Task: find the biaxial strain in the (001) plane at which the mean nearest-neighbour distance of Rb4KNaAu2O2 (P4/mmm) reaches 2.6803 Å within 0.0020 Å, using PBEsol+D3 calculations in SIESTA. The calculations can be run at -4.5, -3, -1.5 and 0 % and at no other setting.

The run at 0 % comes out at 2.7279 Å. Value too high. Since stretching a crystal usually moves its atoms apart, next: -3 %, giving 2.6960 Å.

The last two runs, joined by a straight line, point to about -4.5 %. At -4.5 %, the closest available, the result is 2.6810 Å. This lies within the tolerance. Done after three runs.